## Determination of the biaxial strain in the (110) plane at which KMgF3 (cubic perovskite) attains a target volume per atom

The question addressed was at which biaxial strain in the (110) plane the volume per atom of KMgF3 (cubic perovskite) attains 13.56 Å³, within 0.02 Å³. It was answered by PBE calculations performed with SIESTA. No runs can be carried out except at -1, -0.5, 0, +0.5 and +1 %.

The search was started at 0 %. The result was 13.46 Å³.

So far the result is too low. It is known that stretching a crystal usually gives it more volume. Accordingly, +0.5 % is chosen as the next setting, and 13.55 Å³ is obtained. This lies within the tolerance, and the search is ended.